Which of 12 crystals that contain oxygen has an elastic constant C44 of 50.0 GPa, within 2.0 GPa? The elastic constant C44 is calculated for one candidate at a time with MACE-MPA-0 in MACE. The formation energy of every candidate is known from earlier calculations and listed below.

| candidate | structure | formation energy (eV/atom) |
|---|---|---|
| BAsO4 | I-4 | -1.8447 |
| Ba2PdPbO4 | I4/mmm | -1.7543 |
| MgPbO3 | cubic perovskite | -0.9491 |
| SrO | rock salt | -2.8589 |
| Sr2HfSnO6 | P4/m | -2.9574 |
| Li2ZnSeO | P4/mmm | -1.3475 |
| ScGaO3 | R32 | -2.7941 |
| La2O3 | P-3m1 | -3.6002 |
| Ba2LiBrO6 | Fm-3m | -1.5367 |
| Sr2NbGaO6 | P4/mmm | -2.7727 |
| BaSnSO2 | P4/mmm | -1.7059 |
| CuScO2 | R-3m | -2.5086 |

In earlier results on crystals that contain oxygen, the elastic constant C44 was mostly lower for those with a higher formation energy. This trend guides the choice.

1. The first calculation, for Ba2LiBrO6, gives an elastic constant C44 of 60.5 GPa.
2. This is too high, so the next candidate has a higher formation energy: Li2ZnSeO, at -1.3475 eV/atom. It gives 50.2 GPa.

This is the crystal the search was looking for. It took two runs.